# Screening crystals that contain aluminium by volume per atom

Among 12 crystals that contain aluminium, which one reaches a volume per atom of 24.034 Å³, within 0.500 Å³? Calculations with PBEsol in VASP go through them one at a time.

Here is the mean atomic mass of every candidate, which is known beforehand.

```json
[
  {"candidate": "AlInSe3", "structure": "C2/m", "mean atomic mass (u)": 75.7},
  {"candidate": "Al3InAg4Se8", "structure": "C2", "mean atomic mass (u)": 78.7},
  {"candidate": "TiAl2BiO6", "structure": "R3", "mean atomic mass (u)": 40.7},
  {"candidate": "AlGaPN", "structure": "Pmc2_1", "mean atomic mass (u)": 35.4},
  {"candidate": "Al2GaInP4", "structure": "Pmm2", "mean atomic mass (u)": 45.3},
  {"candidate": "AlGa3SbN3", "structure": "Pmm2", "mean atomic mass (u)": 50.0},
  {"candidate": "Ga3AlAs4", "structure": "Amm2", "mean atomic mass (u)": 67.0},
  {"candidate": "YAlIn2N4", "structure": "I4/mmm", "mean atomic mass (u)": 50.2},
  {"candidate": "Al4Rh3Ir", "structure": "Im-3m", "mean atomic mass (u)": 76.1},
  {"candidate": "AlSbAsP", "structure": "Cc", "mean atomic mass (u)": 63.7},
  {"candidate": "TiNbAl4", "structure": "Amm2", "mean atomic mass (u)": 41.5},
  {"candidate": "AlIn3Sb4", "structure": "Pm-3m", "mean atomic mass (u)": 107.3}
]
```

Earlier results for crystals that contain aluminium show that those with a higher mean atomic mass mostly have a larger volume per atom, which helps guide the choice.

First up is AlGaPN, which gives 15.046 Å³. The result is below the target. Moving to a higher mean atomic mass, we try Ga3AlAs4 (67.0 u), which gives 22.744 Å³. A straight line through the last two results puts the target at a mean atomic mass of about 72.3 u. Of the crystals left, AlInSe3 comes nearest, at 75.7 u, and gives 23.965 Å³. This crystal meets the target, so the search is done.